**Which of the crystals that contain indium has the wanted Debye temperature**

The question is which of the 13 crystals that contain indium reaches a Debye temperature of 351 K within 20 K. Each candidate gets its own calculation with PBEsol in VASP. The volume per atom of each candidate is known from earlier calculations. The table lists it.

| candidate | structure | volume per atom (Å³) |
|---|---|---|
| InCdPS | R3m | 25.13 |
| In2BAsP2 | Imm2 | 20.77 |
| ScIn2N3 | P-3m1 | 12.11 |
| InTlTe5 | I-4 | 33.48 |
| GaInO3 | R-3 | 11.20 |
| Y2InN3 | P-3m1 | 13.68 |
| Sc3In2N5 | Immm | 11.76 |
| YGaInN3 | P3m1 | 12.09 |
| ScInN2 | P4/nmm | 11.90 |
| GaInSb2 | R3m | 31.61 |
| In2BiP | P-4m2 | 31.14 |
| CsRbLiInCl6 | F-43m | 26.21 |
| GaIn2Sb3 | I-4m2 | 32.58 |

Earlier results on crystals that contain indium give a trend. Where the volume per atom is larger, the Debye temperature is mostly lower. The choice of candidate follows it. InTlTe5 goes first and gives 146 K. That is too low. The next candidate has a smaller volume per atom. It is InCdPS, at 25.13 Å³, and it gives 260 K. Joining the last two results with a straight line gives a target volume per atom of about 18.46 Å³. Next is In2BAsP2, the closest left at 20.77 Å³. It gives 359 K. This crystal matches the target. The search ends after three runs.